## The longitudinal speed of sound of SrO (rock salt) as a function of the share of O replaced by Se

Using VASP with PBEsol, runs at several settings were made to find the share of O replaced by Se at which the longitudinal speed of sound of SrO (rock salt) is 4.812 km/s, within 0.080 km/s. Only the settings 0, 25, 50, 75 and 100 % were available for the runs.

Starting at 100 %, the calculation returns 4.268 km/s. A value below the target was obtained in the first run, which used a setting at one end of the range. The search is therefore continued on the one remaining side, with 50 %. The result is 4.810 km/s. That is within the tolerance, so this run concluded the search.